**Finding the thickness of a film with (11-20) faces that gives MoC (WC type) a wanted mean nearest-neighbour distance**

At which thickness of a film with (11-20) faces does the mean nearest-neighbour distance of MoC (WC type) reach 2.09 Å, within 0.01 Å? We answer this with LDA calculations in CP2K. Only the settings 5.8, 7.3, 8.8 and 10.2 Å are available for runs.

The search begins at 5.8 Å, which gives 2.07 Å. The first result, taken at an end of the range, was too low. That leaves settings on one side only, so we go on with 8.8 Å, which yields 2.11 Å. The results at 5.8 Å and 8.8 Å bracket the target. A run at 7.3 Å, between the two, gives 2.09 Å. This meets the target within the tolerance, and the search ends.